Goal: a work function of 4.47 eV, to within 0.05 eV. The candidates are 13 films that contain silicon. PBEsol calculations in Quantum ESPRESSO are run for one at a time. Earlier calculations give the mean nearest-neighbour distance of each candidate. The table lists them.

```
candidate,crystal structure,film,mean nearest-neighbour distance (Å)
HfSiS(100),P4/nmm,5.3 Å,2.536
NbSi2(001),I4/mmm,8.2 Å,2.531
RuMoSi(110),half-Heusler,8.1 Å,2.411
NiPdSi2(100),Pmn2_1,8.5 Å,2.295
Si13Ge2(001),–,"10 Å, Ge at the surface",2.454
TaSi2(0001),P6_222,13.1 Å,2.572
ScSi(001),Cmcm,5.5 Å,2.575
Zr2Si(100),I4/mcm,6.6 Å,2.696
TiSi2(001),Fddd,10.6 Å,2.507
Pd2Si(10-10),P-62m,11.2 Å,2.411
HgRu2Si(110),P4/mmm,8.3 Å,2.531
NiIrSi2(100),Pmn2_1,5.2 Å,2.290
WMo2Si6(001),C222,6.6 Å,2.518
```

For films that contain silicon, earlier results help. When the mean nearest-neighbour distance is larger, the work function is mostly smaller. The choice follows this trend.

The search begins with Si13Ge2(001). It gives 4.15 eV.

Too low. We move to a smaller mean nearest-neighbour distance and pick RuMoSi(110) (2.411 Å). The result is 4.45 eV.

Close enough. This is the crystal with a result near 4.47 eV, and no more candidates are needed.